The question is this. At what share of In replaced by Ga does the mean nearest-neighbour distance of InSbTe3 (single layer) reach 2.880 Å, within 0.003 Å? We answer it with PBEsol calculations in VASP. Only a fixed set of settings is allowed: 0, 33.3, 66.7 and 100 %.

A first calculation at 66.7 % gives 2.887 Å. That is too high. One run cannot show which way to go, so we try a second setting, at 33.3 %. It gives 2.904 Å. The value moved away from the target. So we go the other way, to 100 %. This gives 2.874 Å. Settings 66.7 % and 100 % sit next to each other. Their results lie either side of 2.880 Å. Neither falls within the tolerance. The best available is 100 %, at 2.874 Å. Drawing a line between the two results gives about 85 %.